Among 11 crystals that contain boron, we look for one with a maximum zone-centre phonon frequency without LO shift of 498.0 cm⁻¹, within 30.0 cm⁻¹, calculating each candidate separately with PET-OMAD-S in UPET.

The volume per atom of each candidate is known from earlier calculations and is listed below.

```
candidate  structure  volume per atom (Å³)
GaBSbP           R3m                  18.9
Al2InBSb4       Pmm2                  27.0
Li2BC2        I4/mmm                   9.5
Ga7BN8            Pm                  10.5
Al2BAsN2       I-4m2                  11.7
Si2B13          R-3m                   9.0
Sc4InBN6          Cm                  11.2
AlBSb2           R3m                  23.1
Al2InBSb4       P3m1                  27.4
Ta3SiB2        P-3m1                  13.5
ZnB12C2         R-3m                   7.7
```

Earlier results for crystals that contain boron show that those with a larger volume per atom mostly have a lower maximum zone-centre phonon frequency without LO shift. This guides the choice of candidates.

The first candidate is AlBSb2, and its maximum zone-centre phonon frequency without LO shift comes out as 541.4 cm⁻¹. This is too high, so a crystal with a larger volume per atom is tried next: Al2InBSb4 (Pmm2), whose volume per atom is 27.0 Å³. It gives 510.6 cm⁻¹. That matches the target of 498.0 cm⁻¹, so this is the crystal that was sought.